At which thickness of a film with (100) faces does the surface energy of CoIrSiGe (P2_1) reach 1.311 J/m², within 0.020 J/m²? Calculations with r2SCAN in VASP answer this. No setting other than 4.6, 9.2, 13.8 and 18.4 Å can be run.

A first calculation at 18.4 Å yields 1.657 J/m². Since the first run was already at an end of the range and came out too high, all remaining settings lie on one side. 13.8 Å is next and gives 1.656 J/m².

The step helped but fell short. A run further on, at 9.2 Å, gives 1.639 J/m². Right direction, too short a step. Going on to 4.6 Å gives 1.310 J/m². The result is within tolerance, which ends the search after four runs.